Using VASP with PBEsol, a series of runs is made to locate the biaxial strain in the (001) plane at which the mean nearest-neighbour distance of AlP (zinc blende) matches 2.3792 Å to within 0.0020 Å. Calculations can be run only at the following settings: -1.5, 0, +1.5 and +3 %.

The first run, at 0 %, gives 2.3690 Å.

The value so far is too low. Since stretching a crystal usually moves its atoms apart, the next setting lies on the side this indicates, and +1.5 % gives 2.3804 Å.

The target is reached to within tolerance, and the search ends.